In this example, runs with PBEsol in Quantum ESPRESSO are made at different settings of thickness of a film with (10-10) faces until the mean nearest-neighbour distance of MgO (P6_3/mmc) lies within 0.001 Å of 1.996 Å. Runs can be carried out at 9.1, 12.1, 15.1 and 18.1 Å, and at no other setting.

The first run, at 15.1 Å, gives 2.001 Å. This is too high. One run does not show which direction to take, so a second run is made at 12.1 Å, giving 1.996 Å. Since this value is within the tolerance, no further run is needed. In total, the search took two runs.